Crystals that contain aluminium: locating a target formation energy

Among 14 crystals that contain aluminium, which has a formation energy of −0.6993 eV/atom, within 0.1000 eV/atom? We calculate the formation energy for one candidate after another with r2SCAN in the unnamed plane-wave code. For each candidate, the volume per atom from earlier calculations is:

| candidate | volume per atom (Å³) |
|---|---|
| Al2W2SO7 (Imm2) | 11.2 |
| Al3Co (P4/mmm) | 13.8 |
| LaAlSnPbO6 (F-43m) | 12.1 |
| Al3BiO6 (R3) | 10.0 |
| ScAlIn4As4N2 (P3m1) | 22.7 |
| Al3NiPtRu (P4mm) | 13.1 |
| LaAlO3 (cubic perovskite) | 10.9 |
| LaLuAl2O6 (R32) | 10.4 |
| Al8NiCuMo2 (P4/mmm) | 17.3 |
| Y2Al2InN5 (R3m) | 11.7 |
| Al2AsP (R3m) | 21.7 |
| Al2CuRu3 (P4/mmm) | 13.1 |
| ZrHfAlN3 (I4mm) | 10.9 |
| AlRu (CsCl type) | 13.3 |

Earlier results for crystals that contain aluminium show that those with a larger volume per atom mostly have a higher formation energy. This guides the choice of the next candidate.

The first candidate is ScAlIn4As4N2. Its formation energy comes out as −0.3654 eV/atom. The value exceeds the target, so the choice moves to a smaller volume per atom. Al8NiCuMo2 (17.3 Å³) gives −0.2653 eV/atom. The result for Al8NiCuMo2 moved away from the target, against the rule of thumb. The volume per atom is therefore not the only factor. The search continues. Since that is too high, we pick a crystal with a smaller volume per atom, namely Al3Co at 13.8 Å³. It gives −0.2292 eV/atom. Contrary to the expected trend, Al3Co lies further from the target. The volume per atom alone does not decide the outcome, and we proceed. As the result lies above the target, LaAlSnPbO6 is chosen next for its smaller volume per atom of 12.1 Å³. It yields −2.5304 eV/atom. The line through the two most recent results reaches the target near a volume per atom of 13.5 Å³. We take AlRu (13.3 Å³) and obtain −0.7204 eV/atom. The condition is satisfied, and the search is complete after five runs.